We search for the strain along [0001] under uniaxial stress that brings the volume per atom of WS2 (R3m) to 17.218 Å³ within 0.020 Å³, using PBE+D3(BJ) in VASP. The setup permits calculations at -1, 0, +1 and +2 % and at no other settings.

A first calculation at +1 % returns 17.523 Å³. The current result is too high, and stretching a crystal usually gives it more volume. The search therefore tries 0 % next and obtains 17.365 Å³. From the last two runs, a linear estimate gives about -0.9 %. The closest setting is -1 %, and it gives 17.209 Å³. That meets the target of 17.218 Å³ within the tolerance, and the search stops.